### A target density among crystals of space group Fmmm

Among 12 crystals of space group Fmmm, one with a density of 17.828 g/cm³ is sought, within 0.600 g/cm³. The candidates are calculated one by one with r2SCAN in the unnamed code.

Each candidate has a known mean atomic mass. These values are listed here.

| candidate | mean atomic mass (u) |
|---|---|
| Zn | 65 |
| Sc | 45 |
| V | 51 |
| In | 115 |
| W | 184 |
| Ti | 48 |
| Ni | 59 |
| S | 32 |
| Re | 186 |
| Al | 27 |
| Se | 79 |
| Pd | 106 |

For crystals of space group Fmmm, earlier data link mean atomic mass and density. A higher mean atomic mass mostly comes with a higher density. The search follows this link.

The first crystal tried is Ti, with a density of 4.301 g/cm³. This lies below the target. Next is W, whose mean atomic mass is higher, at 184 u. Its result is 18.229 g/cm³. This matches the target of 17.828 g/cm³ within the tolerance. The search ends with this crystal.